## Finding the pressure at which BN (P6_3/mmc) reaches a given band gap

At which pressure does BN (P6_3/mmc) have a band gap of 3.29 eV, within 0.01 eV? The calculations below, done with LDA in ABINIT 10.8.3, answer this. Settings other than 0, 0.5, 1 and 2 GPa cannot be run.

Starting at 0 GPa gives 3.44 eV. With the first run at the limit of the range giving a value that was too high, every remaining setting lies on one side of it. Next in line was 0.5 GPa, which gave 3.36 eV. A linear estimate through the last two runs gives about 0.94 GPa. 1 GPa is the nearest setting there, with 3.29 eV. This meets the target of 3.29 eV within the tolerance, and the search stops after three runs.